Crystals of space group P-1 selected by minimum direct gap

This section identifies which of 10 crystals of space group P-1 has a minimum direct gap of 3.2 eV, within 0.1 eV. The minimum direct gap is calculated for one candidate at a time with PBEsol in Quantum ESPRESSO. The following table gives the known mean atomic mass of every candidate.

```
candidate,mean atomic mass (u)
Zn2PHS5,35.9
Si4GeC,32.8
CaC2,21.4
Y6NiI10,109.5
Ba3Ge2B6O16,32.5
Ca4HfN4,43.9
Li4GeO4,18.3
NaV4SbO12,30.0
LiHC2O2,10.7
In2PO5,42.6
```

The choice of candidates rests on a trend seen in earlier results for crystals of space group P-1, where a higher mean atomic mass mostly comes with a smaller minimum direct gap.

CaC2 is taken first and gives 2.3 eV.

The value lies below the target. The search therefore moves to LiHC2O2, with a lower mean atomic mass of 10.7 u, and obtains 3.2 eV.

This crystal is therefore the one sought, and the search ends.